The question is which of 14 crystals of space group P4/mmm has an elastic constant C13 of 24 GPa, within 6 GPa. The elastic constant C13 is calculated with PET-MAD-S 1.6 in UPET 0.3.1, one candidate at a time. For each candidate, the formation energy is known from earlier calculations and appears in the following table.

```
candidate	formation energy (eV/atom)
Sr6SiSN2	-0.949
LaH2F	-1.634
CsNaF2	-2.643
Cu2RuMo	0.341
TaNbCN	-0.896
In2BrF	-1.035
Cs3K2Cl5	-2.226
Rb5ICl4	-2.043
NaAgF2	-2.023
CsBr2Cl	-1.234
CaAg2IN	-0.327
CsAgF2	-1.786
MgSnTeSe	-0.698
CuPt2W	-0.284
```

For crystals of space group P4/mmm, earlier results link a higher formation energy with a higher elastic constant C13 in most cases, which indicates where to look next.

Calculation starts with TaNbCN, whose elastic constant C13 comes out at 83 GPa. A value that is too high calls for a lower formation energy, so CsAgF2, whose formation energy is -1.786 eV/atom, is calculated next, giving 23 GPa. The search therefore ends here, with this crystal as the one sought.